## Tuning the density of ScRu (CsCl type) by changing the pressure

The task was to find the pressure that brought the density of ScRu (CsCl type) to 7.5 g/cm³, within 0.1 g/cm³. Each run was a MACE-MPA-0 calculation done in MACE 0.3.16. We could only run calculations at 0, 4, 8, 12 and 16 GPa, so we limited the search to these settings.

The first run, at 0 GPa, gave 7.3 g/cm³.

We were too low at this stage. Since pressure raises the density, we moved to 4 GPa, on the side that should correct this. That run gave 7.5 g/cm³.

That result fell within the tolerance of the target, and we ended the search after two runs.